**Looking among crystals of space group P3m1 for one with a given electronic permittivity**

The question is which of 14 crystals of space group P3m1 has an electronic permittivity of 2.5, within 0.2. The electronic permittivity is calculated for one candidate at a time with r2SCAN in the unnamed plane-wave code.

Earlier calculations already give the band gap for every candidate, as listed here:

```
candidate,band gap (eV)
Al5GaAs3P3,1.7
Al3As2P,1.7
MgCdS2,2.5
MgCdSe2,1.9
AlGa2AsP2,1.6
MgS,4.1
Rb2KTa3O9,2.8
MgCdTe2,1.8
Ga3AsP2,1.6
CdS,1.6
Li2BrCl,5.8
AlGa2As2P,1.6
Zn7CdS8,2.2
TiZnN2,1.3
```

Earlier results for crystals of space group P3m1 show that those with a larger band gap mostly have a lower electronic permittivity, which helps guide the choice of the next candidate.

1. AlGa2As2P was calculated first and gives an electronic permittivity of 9.7.
2. That is too high, so the next candidate should have a band gap that is larger: MgS, with 4.1 eV. It gives 3.8.
3. Being too high, this calls for a candidate with a band gap that is larger. Li2BrCl, at 5.8 eV, gives 2.5.

This is the one we were after, which ends the search after three runs.